## Finding the pressure at which BaSi (Cmcm) reaches a target volume per atom

For BaSi (Cmcm), the aim is to find the pressure at which the volume per atom comes to 30.955 Å³, within 0.070 Å³, using PBE calculations in GPAW. Only the settings 0, 0.5, 1 and 1.5 GPa were available for the runs.

At 1.5 GPa, the first run yields 30.549 Å³. It is known that pressure lowers the volume per atom. With the present value too low, the next run therefore uses 0.5 GPa, which yields 31.385 Å³.

From a straight line through the last two points, about 1.01 GPa should reach the target. Running at the nearest setting, 1 GPa, gives 30.951 Å³. With this value inside the tolerance, the search is complete after three runs.

The complete set of runs, arranged in the order in which they were made, is given in the table that follows.

| pressure (GPa) | volume per atom (Å³) |
|---|---|
| 1.5 | 30.549 |
| 0.5 | 31.385 |
| 1 | 30.951 |